The goal is a volume per atom of 11.806 Å³ for ScMn2BiO6 (R3), within 0.020 Å³. We vary the biaxial strain in the (0001) plane and calculate with PBE in GPAW. Calculations are available only at -2.4, -1.6, -0.8 and 0 %.

At 0 %, the result is 11.919 Å³. The value so far is too high. Since stretching a crystal usually gives it more volume, the next run uses −0.8 %. It gives 11.840 Å³. The change was in the right direction but too small. We go further, to −2.4 %, and obtain 11.681 Å³. The target lies between the results at −2.4 % and −0.8 %. The next run, at −1.6 %, gives 11.759 Å³. Between the neighbouring settings −1.6 % and −0.8 %, the result passes through the target of 11.806 Å³. Neither setting is within the tolerance. The nearest result is 11.840 Å³ at −0.8 %. By linear interpolation, the target would be reached at about −1.14 %.